Finding the right biaxial strain in the (100) plane for a chosen density in TiCu (P4/nmm)

For TiCu (P4/nmm), the aim is a density of 6.696 g/cm³, within 0.005 g/cm³. The question is what biaxial strain in the (100) plane gets there, and PBEsol calculations in GPAW 26.7.0 answer it. Here the choice is restricted: a run can be set up at -1, -0.5, 0, +0.5 and +1 %, but nowhere else.

A first calculation is made at 0 %. It returns 6.668 g/cm³. The result so far is too low, and physics points the way: stretching a crystal usually lowers its density. Moving accordingly to -1 % gives 6.719 g/cm³. A straight line through the last two runs reaches the target at about -0.55 %. The nearest available setting is -0.5 %, which gives 6.693 g/cm³. Close enough: the search is complete.